This part searches for a value of the pressure that brings the lattice parameter a of Ga4C (P-43m) to 4.2120 Å. Results within 0.0070 Å count as a match. The method is LDA, and the program is Quantum ESPRESSO 7.5. Runs are possible only at the following settings: 0, 2, 4, 6 and 8 GPa.

I started at 0 GPa. This gives 4.2258 Å.
So far the result is too high. Since pressure usually shortens the lattice parameters, the next setting should be 4 GPa. The run with 4 GPa gives 4.1640 Å.
The target is bracketed by the runs at 0 GPa and 4 GPa. A run in between, at 2 GPa, gives 4.1927 Å.
The settings 0 GPa and 2 GPa are neighbours. The target of 4.2120 Å lies between their results. Neither result is within the tolerance. The closest one is 0 GPa, with 4.2258 Å. A straight line between the two results reaches the target at about 0.8 GPa.